Which of 12 crystals that contain gallium has a band gap of 0.5 eV, within 0.1 eV? The band gap is calculated with r2SCAN in GPAW 26.7.0, one candidate at a time. The crystal structures were relaxed beforehand with r2SCAN+D3(BJ). The following table gives the mean atomic mass, already known, for every candidate.

| candidate | mean atomic mass (u) |
|---|---|
| Ga2TeSe (P3m1) | 86.50 |
| Ga2In2Se3S (Cm) | 79.76 |
| GaTlTeSe (R3m) | 120.17 |
| GaS (R-3m) | 50.89 |
| Ga8Te3Se3S2 (Pm) | 77.60 |
| GaIn3Te2Se2 (P3m1) | 103.42 |
| GaInS2 (C2/m) | 62.17 |
| Ga4Se3S (Cm) | 68.48 |
| AlGa3B2N6 (Cm) | 28.48 |
| GaInTeSe (R3m) | 97.78 |
| GaTe (P6_3/mmc) | 98.66 |
| GaTe (C2/m) | 98.66 |

Among crystals that contain gallium, those with a higher mean atomic mass have mostly been found to have a smaller band gap. The choice is guided accordingly.

The first candidate is GaInTeSe, and its band gap comes out as 0.9 eV. The value exceeds the target. Next, GaTlTeSe is chosen for its higher mean atomic mass (120.17 u), and 0.3 eV is obtained. A straight line through the last two results puts the target at a mean atomic mass of about 112.71 u. Of the candidates left, GaIn3Te2Se2 comes nearest, at 103.42 u. It gives 0.4 eV. The search is ended here, since this crystal is the one sought. It was found after three runs.